To find which of 12 crystals that contain caesium reaches a minimum direct gap of 1.7 eV within 0.1 eV, the candidates are calculated in turn with LDA in GPAW. The crystal structures used here were relaxed beforehand with r2SCAN.

The mean atomic mass of each candidate is already known and is listed below.

| candidate | mean atomic mass (u) |
|---|---|
| Cs2TeCl6 (Fm-3m) | 67 |
| Cs2SeBr6 (Fm-3m) | 92 |
| CsPbF3 (R3c) | 79 |
| CsCdF3 (cubic perovskite) | 60 |
| CsCdAs3O6 (R3) | 51 |
| Cs2SnCl6 (Fm-3m) | 66 |
| Cs4ZnHgCl8 (Pm) | 77 |
| CsTlICl (P4mm) | 125 |
| CsClO4 (F-43m) | 39 |
| Cs2Se (Pnma) | 115 |
| CsRbAgSbCl6 (F-43m) | 66 |
| Cs2LiYCl6 (Fm-3m) | 57 |

Earlier results for crystals that contain caesium show that those with a higher mean atomic mass mostly have a smaller minimum direct gap. The next candidate is chosen with this in mind.

The first crystal to be calculated is CsCdAs3O6, and the result is 2.6 eV.

To bring the value down, the next candidate should have a higher mean atomic mass. The choice is Cs2TeCl6, at 67 u, which gives 2.7 eV.

The calculation for Cs2TeCl6 did not follow the rule of thumb and moved away from the target. This means the mean atomic mass does not account for everything, and further candidates are tried. Because the value is too high, the search turns to Cs2SeBr6, which has a higher mean atomic mass (92 u). The calculation gives 2.0 eV.

Since the value is too high, a candidate with a higher mean atomic mass is chosen next. This is Cs2Se, whose mean atomic mass is 115 u, and its result is 1.6 eV.

This crystal is the one that was looked for, so the search ends here.